The minimum direct gap of Na2HfMoO6 (R3) should come to 1.648 eV, within 0.050 eV. Runs with PBEsol in GPAW search for the strain along [1-100] under uniaxial stress that gives it. The only available settings are 0, +0.5, +1 and +1.5 %.

Starting at 0 % gives 1.795 eV. Because the first run already sits at the end of the available range and its result is too high, the search continues on the one remaining side with +0.5 %, which yields 1.771 eV.

The last step went the right way but not far enough, so the next run goes further, to +1.5 %: 1.500 eV. Drawing a straight line through the last two results puts the target near +0.95 %. The closest available setting is +1 %, which gives 1.742 eV. The target of 1.648 eV falls between the results for +1 % and +1.5 %, and neither is close enough. The best available is +1 %, with 1.742 eV. Interpolating linearly between the two gives about +1.19 %.